The task is to find a crystal with a volume per atom of 13.37 Å³, within 0.90 Å³, among 12 crystals of two elements. Each candidate is calculated separately with r2SCAN in VASP 6.6.1.

We know the mean atomic mass of all candidates beforehand. It is given in the table.

```
candidate     structure  mean atomic mass (u)
Cs3Al        Cu3Au type                 106.4
Sn3C                R3m                  92.0
WSi2             P6_222                  80.0
Al2Cu      antifluorite                  39.2
KRh3         Cu3Au type                  87.0
NbSb2              C2/m                 112.1
PbTe          NiAs type                 167.4
TiSi        zinc blende                  38.0
AlCu          CsCl type                  45.3
BN                 R-3m                  12.4
CdSe          rock salt                  95.7
HfC           CsCl type                  95.3
```

In earlier results for crystals of two elements, the mean atomic mass and the volume per atom mostly rise together, so a higher mean atomic mass points to a larger volume per atom. This rule informs the choice. We begin with CdSe, which gives 23.07 Å³. The result exceeds the target. We therefore turn to WSi2, whose mean atomic mass of 80.0 u is lower. Its value is 13.35 Å³. This lies within the tolerance. This crystal is the one that was sought.